The task is to find, among 10 crystals of space group R3m that contain oxygen, one with a maximum zone-centre phonon frequency without LO shift of 1333.4 cm⁻¹ within 30.0 cm⁻¹. Candidates are calculated one by one with MACE-MPA-0 in MACE 0.3.16.

Each candidate's mean nearest-neighbour distance, as found in earlier calculations, appears in the table below.

| candidate | mean nearest-neighbour distance (Å) |
|---|---|
| MgCd4O5 | 2.15 |
| Cr3PO7 | 1.75 |
| ZrAlAg2BO6 | 1.81 |
| MgScGaO4 | 1.99 |
| In4CdAs4O | 2.53 |
| PbCO3 | 1.57 |
| Na2Li2SO | 2.32 |
| Sc2Hf3C4O | 2.26 |
| MgIr4O8 | 2.02 |
| EuGdO2 | 2.30 |

The search is guided by a trend seen in earlier results for crystals of space group R3m that contain oxygen: where the mean nearest-neighbour distance is larger, the maximum zone-centre phonon frequency without LO shift is mostly lower. Starting with Na2Li2SO, the result is 368.4 cm⁻¹. This is too low, so the next candidate has a smaller mean nearest-neighbour distance: PbCO3, at 1.57 Å. It gives 1336.1 cm⁻¹. This is the crystal that was looked for, and the search stops here.